At which biaxial strain in the (001) plane does the band gap of SrI2 (fluorite) reach 2.95 eV, within 0.02 eV? This is answered here by calculations with PBE in CP2K 2026.2. For reference, the available settings are -1.5, 0, +1.5 and +3 %, and no others.

The first run, at 0 %, gives 3.13 eV.

The value is above the target, and a single run cannot tell the direction, so we try −1.5 % next. The result is 3.14 eV.

Since the change went away from the target, the next setting is +1.5 %, in the other direction. It yields 2.96 eV.

That is close enough to the target of 2.95 eV, and the search stops here.